**How the pressure must be set to reach the wanted band gap in Mg2C3 (Pnnm)**

Which pressure gives Mg2C3 (Pnnm) a band gap of 1.40 eV, within 0.01 eV? Runs with PBEsol in GPAW settle this. Calculations can only be run at the following settings: 0, 3, 6 and 12 GPa.

Starting at 0 GPa, the calculation gives 1.57 eV.
The first run, at the outermost setting, gave a value that is too high. With that, the search can only move in one direction. Next comes 6 GPa, with a result of 1.50 eV.
A linear estimate from the last two runs puts the target near 14.6 GPa. We take the closest setting, 12 GPa, and obtain 1.40 eV.
The result agrees with the target of 1.40 eV within the tolerance, so no further runs are needed.